This search goes through 10 crystals of two elements to find one whose minimum direct gap is 3.049 eV, within 0.100 eV. Candidates are run one at a time with revPBE in FLEUR. The relaxation of the structures was carried out with PBEsol, before the calculations reported here.

The following table gives the known mean atomic mass of each candidate.

```
candidate           mean atomic mass (u)
PbSe (rock salt)                     143
SnO2 (rutile)                         50
MgO (wurtzite)                        20
Ga2O3 (R-3c)                          37
SiC3 (P-4m2)                          16
ZrO2 (P4_2/nmc)                       41
TiO2 (P4_2/mnm)                       27
ZnSe (zinc blende)                    72
PbTe (rock salt)                     167
CdCl2 (Pnnm)                          61
```

Among crystals of two elements, a higher mean atomic mass has mostly gone with a smaller minimum direct gap in earlier results, and the search uses this to choose the next candidate.

The search begins with PbSe, whose minimum direct gap is 0.322 eV. Too low, so we choose a lower mean atomic mass. The next candidate is Ga2O3 (37 u), which gives 3.066 eV. That settles it after two runs: this crystal is the one we were looking for.